### Exercise: the pressure that gives Ti2TaCu3 (P3m1) a chosen density of states near the Fermi level

At what pressure is the density of states near the Fermi level of Ti2TaCu3 (P3m1) equal to 0.98 states/eV per atom, within 0.01 states/eV per atom? We answer with PBEsol runs in VASP. Runs are possible only at 0, 5, 10 and 15 GPa.

Start at 0 GPa: the result is 1.06 states/eV per atom.

Too high already at the end setting: this leaves only the settings on one side. Trying 10 GPa next gives 0.98 states/eV per atom.

This is within the tolerance, and the search stops here, after two runs.